# Adjustment of share of S replaced by O to set the lattice parameter c of Zn2AlAgS4 (I-42m)

Sought: the share of S replaced by O that gives Zn2AlAgS4 (I-42m) a lattice parameter c of 10.65 Å ± 0.10 Å. Method: r2SCAN. Program: the unnamed code. Calculations are available only at 0, 25, 50, 75 and 100 %.

Run 1: 75 %, result 8.74 Å. This is too low. The direction of the dependence is not yet known, so a second run is made at 25 %. It gives 10.04 Å.

By a linear estimate from the two latest runs, the target lies at about 2 %. The run is made at 0 %, the nearest possible setting, and gives 10.63 Å. The value of 10.63 Å at 0 % lies within the tolerance, and the search ends after three runs.